The task is to find a crystal with a minimum direct gap of 4.40 eV, within 0.09 eV. There are 9 crystals of three elements to choose from. We calculate them one by one with r2SCAN in GPAW. The atomic positions and cells had been relaxed with PBE before these runs. We start from the mean atomic mass, which is known for all candidates:

```
candidate         mean atomic mass (u)
In3AsP2 (P3m1)                   80.22
In2SeS (Pmn2_1)                  85.17
GaInN2 (Cm)                      53.14
Sc3InO6 (R3)                     34.57
Al3AsP2 (P3m1)                   36.30
LaSc2N3 (P-3m1)                  45.14
GaAlP2 (P-4m2)                   39.66
Ga2PCl (Pmn2_1)                  51.47
Al3BiSb2 (I-4m2)                 88.91
```

Earlier results hold a useful hint for crystals of three elements. Those with a higher mean atomic mass tend to have a smaller minimum direct gap. So the mean atomic mass guides the search.

Our first choice is In2SeS. The calculated minimum direct gap is 1.79 eV. Too low. We need a lower mean atomic mass, so we take LaSc2N3 (45.14 u). It gives 0.68 eV. The rule of thumb did not work for LaSc2N3. Its result lies further from the target. The mean atomic mass is only part of the story. We go on. With the result too low, we chose Sc3InO6, whose mean atomic mass of 34.57 u was lower. Its calculation gave 4.43 eV. It is within the tolerance, so the search ends with this crystal.